This search covers 14 crystals that contain strontium. The goal is a transverse speed of sound of 1.583 km/s, within 0.070 km/s. Each candidate is calculated in turn with PET-MAD-S 1.6 in UPET 0.3.1. Each candidate has a known mean nearest-neighbour distance from previous calculations. The table shows these values.

| candidate | structure | mean nearest-neighbour distance (Å) |
|---|---|---|
| SrSn2 | P4_332 | 3.06 |
| SrCdF4 | R-3m | 2.35 |
| SrCaBi | Imm2 | 3.35 |
| BaSr3S4 | Pm-3m | 3.08 |
| SrLa | WC type | 3.88 |
| Sr2AgPt | R3m | 2.96 |
| BaSrHf2O6 | P4/mmm | 2.23 |
| BaSrSi2N4 | Cmc2_1 | 1.97 |
| BaSrSn6 | Fm-3m | 3.48 |
| Sr2HgPt | R3m | 3.00 |
| BaSrZn2N2F2 | P2_1/m | 2.27 |
| SrLi4Se2Cl2 | P4/mmm | 2.59 |
| BaSrMg2 | Cm | 3.42 |
| SrHgN | P4_2/mmc | 2.36 |

Earlier results for crystals that contain strontium show a trend. Those with a larger mean nearest-neighbour distance mostly have a lower transverse speed of sound. This trend guides the choice of candidates.

The first crystal tried is SrCdF4, with a transverse speed of sound of 2.419 km/s.

This is too high. So a crystal with a larger mean nearest-neighbour distance is next: SrSn2, with 3.06 Å. It gives 0.990 km/s.

A linear estimate from the last two results points to a mean nearest-neighbour distance near 2.77 Å. The closest remaining candidate is SrLi4Se2Cl2 (2.59 Å). Its result is 1.979 km/s.

The last two results, joined by a straight line, suggest a mean nearest-neighbour distance of about 2.78 Å. Sr2AgPt is nearest among those left, at 2.96 Å. It gives 1.552 km/s.

This crystal meets the target. No further candidates were checked.